At which pressure does the density of Si (Ia-3) come to 2.66 g/cm³, within 0.01 g/cm³? Calculations with PBE, carried out in ABINIT, are used to answer this. Only the settings 0, 1.5, 3 and 4.5 GPa are available for the runs.

The search begins at 0 GPa, where the result is 2.52 g/cm³.

With the value too low, the choice of the next setting follows from physics: pressure raises the density. The run at 3 GPa gives 2.62 g/cm³.

The straight line through the two most recent results meets the target at roughly 4.2 GPa. At 4.5 GPa, the nearest setting available, the result is 2.66 g/cm³.

This lies within the tolerance of the target value, and no further runs are needed.